The question addressed was at what pressure the lattice parameter c of ReB2 (P6_3/mmc) would be 7.4773 Å, with a tolerance of 0.0020 Å. It was answered by a series of PET-OMat-S calculations in UPET. Only the settings 0, 2, 4 and 8 GPa were accessible to the calculations.

The first run, at 0 GPa, gave 7.4883 Å. The current value was too high, and because pressure usually shortens the lattice parameters, the search turned to the side this implied. At 2 GPa the result was 7.4773 Å. This met the target of 7.4773 Å within the tolerance, and no further runs were made.